The bulk modulus of crystals that contain tin: locating a target value

Among 11 crystals that contain tin, one is to be found whose bulk modulus equals 163.94 GPa within a tolerance of 5.00 GPa. The candidates are calculated one after another, with PET-OMat-S in UPET 0.3.1.

For each candidate, the mean nearest-neighbour distance has been calculated previously. These values are collected in the table.

\begin{tabular}{lr}
\hline
candidate & mean nearest-neighbour distance (Å) \\
\hline
Si4Ge3Sn (P-43m) & 2.4634 \\
Cs4SnPb3I12 (Pm) & 3.3533 \\
Cu3Ag3GeSn (Pmm2) & 2.7134 \\
CuAuSn8 (C222) & 2.8150 \\
Fe3Co4Ni2Sn3 (P-3m1) & 2.5700 \\
Ge2SnPbAs2P2 (Cm) & 2.5753 \\
Si5GeSn2 (Cmm2) & 2.4614 \\
AuPdSn2 (P3m1) & 2.7880 \\
NiSnN2 (P3m1) & 2.0209 \\
CuPd3Sn4 (P-3m1) & 2.7211 \\
Si3SnC4 (P3m1) & 1.9166 \\
\hline
\end{tabular}

Earlier results for crystals that contain tin show a tendency for a larger mean nearest-neighbour distance to go with a lower bulk modulus, and this tendency guides the search. The first candidate is Si5GeSn2, and its bulk modulus is found to be 65.53 GPa. The value lies below the target. A candidate with a smaller mean nearest-neighbour distance is therefore needed, and Si3SnC4, with 1.9166 Å, is calculated, giving 174.58 GPa. The linear estimate from the last two results is a mean nearest-neighbour distance of about 1.9698 Å. Since NiSnN2, at 2.0209 Å, is the closest candidate remaining, it is calculated next, giving 146.72 GPa. On the basis of the results obtained and the rule used to guide the search, the required crystal is expected to have a mean nearest-neighbour distance between 1.9166 Å and 2.0209 Å. None of the candidates not yet calculated falls within this interval. The closest value found is that of Si3SnC4, 174.58 GPa, and the search is therefore ended after three runs.